At what biaxial strain in the (0001) plane does the band gap of Ga2AsP (R3m) reach 1.34 eV, within 0.02 eV? Calculations with GLLB-SC in GPAW answer this. Structures were relaxed beforehand with PBE. The choice of setting is limited to 0, +0.75, +1.5 and +2.25 %.

Starting at 0 % gives a value of 1.41 eV. The first run sat at the edge of the available settings. It came out too high. Settings on only one side are left to try. The run with +1.5 % gives 1.20 eV. A linear estimate from the last two runs puts the target near +0.50 %. The run is made at +0.75 %, the closest available setting. The result is 1.33 eV. This is within the tolerance of the target. The search ends.

The complete set of runs is tabulated here in sequence.

| strain (%) | band gap (eV) |
|---|---|
| 0 | 1.41 |
| 1.5 | 1.20 |
| 0.75 | 1.33 |